## Finding the pressure at which LaAsO4 (I4_1/amd) reaches a target volume per atom

At which pressure does the volume per atom of LaAsO4 (I4_1/amd) reach 14.1 Å³, within 0.1 Å³? Calculations with LDA in VASP 6.6.1 are used to find it. Runs are possible at 0, 4, 8, 12 and 16 GPa only.

The first run, at 0 GPa, gives 14.5 Å³. Value too high. The correction follows from the fact that pressure lowers the volume per atom, so 8 GPa is run next and gives 13.7 Å³. From the last two runs, a linear estimate gives roughly 4.0 GPa. The closest setting that can be used is 4 GPa. It yields 14.1 Å³. This matches the target within tolerance. Three runs in total.

The runs are summarized below in the order in which they were performed.

```
pressure (GPa),volume per atom (Å³)
0,14.5
8,13.7
4,14.1
```